**Reaching a target volume per atom in BaFe2As2 (I4/mmm) through the biaxial strain in the (001) plane**

The task is to find the biaxial strain in the (001) plane that gives BaFe2As2 (I4/mmm) a volume per atom of 19.31 Å³ within 0.01 Å³. Each run is a PET-MAD-S 1.6 calculation in UPET. We can run the calculations at -1.5, -1, -0.5 and 0 % and at no other setting.

I started at 0 %, which gives 19.48 Å³.

So far the value is too high. The next setting follows from the fact that stretching a crystal usually gives it more volume, which points to -1 %. Its result is 19.35 Å³.

A straight line through the last two runs reaches the target at about -1.31 %. The nearest available setting is -1.5 %, which gives 19.28 Å³.

The search ends without a match. The results for -1.5 % and -1 %, which are adjacent settings, bracket 19.31 Å³, yet both miss the tolerance. Best is -1.5 % with 19.28 Å³, and interpolating linearly gives about -1.29 %.

The table below lists every run from the steps above in chronological order.

```
strain (%)  volume per atom (Å³)
0                          19.48
-1                         19.35
-1.5                       19.28
```